### Finding the biaxial strain in the (11-20) plane that brings AuSn (NiAs type) to a chosen strain normal to the plane

To find where the strain normal to the plane of AuSn (NiAs type) comes to −0.996 %, within 0.200 %, we vary the biaxial strain in the (11-20) plane and calculate each setting with r2SCAN in the unnamed plane-wave code. Each candidate setting must come from this list: -1.6, -0.8, +0.8 and +1.6 %.

A first calculation at +1.6 % yields −2.004 %. The value so far is too low. Since a crystal that is stretched in a plane usually gets thinner across it, the next run moves to −0.8 %, which gives 0.886 %. A straight line through the last two runs reaches the target at about +0.76 %. The nearest available setting is +0.8 %, and it gives −0.966 %. That meets the target of −0.996 % within the tolerance, so no further runs are needed.